For InN (zinc blende), a lattice parameter a of 5.0041 Å is wanted, within 0.0009 Å. The share of In replaced by Zr that gives it is found from r2SCAN calculations in the unnamed plane-wave code. Only the settings 0, 3.7, 6.25 and 12.5 % are available for runs.

A first run at 6.25 % gives 5.0068 Å. The value is too high. Which way to go cannot be told from one run. A second run at 3.7 % gives 5.0039 Å. This lies within the tolerance of the target. The search is finished after two runs.